At which biaxial strain in the (001) plane does the band gap of Al4As3P (Pmm2) come to 1.928 eV, within 0.007 eV? Calculations with G0W0@PBE in VASP answer the question. A prior relaxation with PBEsol provides the crystal structures for these calculations. A run is possible at 0, +1, +2 and +3 %, and at no setting in between or beyond.

The first run, at 0 %, gives 1.949 eV. A value that is too high at the outermost setting leaves only one direction open. The search therefore tries +2 % next and obtains 1.814 eV.

The runs at 0 % and +2 % enclose the target. A run at +1 %, between the two, yields 1.931 eV. The result is close enough to the target, and no further run is needed. By interpolation, the value would be exactly 1.928 eV at about +1.03 %.

Here, in chronological order, are all the runs covered above.

```
strain (%)  band gap (eV)
0                   1.949
2                   1.814
1                   1.931
```